# The biaxial strain in the (0001) plane at which LiNbO3 (R-3) attains a chosen maximum zone-centre phonon frequency without LO shift

We next determine the biaxial strain in the (0001) plane that gives LiNbO3 (R-3) a maximum zone-centre phonon frequency without LO shift of 740 cm⁻¹, within 2 cm⁻¹, through a series of PET-OMat-S calculations in UPET 0.3.1. Runs are available at -2.4, -1.2, 0, +1.2 and +2.4 % and at no other settings.

Beginning at 0 %, we find 751 cm⁻¹. The value lies above the target. With only one point we cannot tell the direction, so we tried +2.4 % next and obtained 731 cm⁻¹. The linear estimate based on the last two runs is about +1.3 %. Running at +1.2 %, the nearest setting on offer, gives 741 cm⁻¹. This is close enough to 740 cm⁻¹ to satisfy the tolerance, and the search stops at this point.